Target for Ba2TaFeO6 (P4/mmm): a mean nearest-neighbour distance of 2.1735 Å, within 0.0001 Å. I vary the strain along [100] under uniaxial stress and calculate each setting with MACE-MPA-0 in MACE 0.3.16. The settings available to me are -2.4, -1.2, 0, +1.2 and +2.4 %, and no others.

At 0 % the first run gives 2.1731 Å. The value so far is too low. Since stretching a crystal usually moves its atoms apart, I moved to +2.4 %, which gives 2.1735 Å. That is inside the tolerance, and I need no further runs.